Search over strain along [110] under uniaxial stress for a wanted transverse strain of BaLi2Ta2O7 (I4/mmm)

The question was which strain along [110] under uniaxial stress gave BaLi2Ta2O7 (I4/mmm) a transverse strain of -0.32 %, within 0.06 %. It was answered with calculations using PET-OMat-S in UPET. The set of settings at which runs could be made was restricted to -1.5, -0.75, +0.75 and +1.5 %.

A first calculation was made at -0.75 %. The result was 0.30 %. The current value was too high, and a crystal that is stretched in one direction usually shrinks across it. Accordingly, +1.5 % was chosen as the next setting. Its run gave -0.59 %. Following a straight line through the last two points, the target was expected at about +0.82 %. The next run, at +0.75 %, gave -0.30 %. With -0.30 % at +0.75 %, the target was met. In total, three runs were made.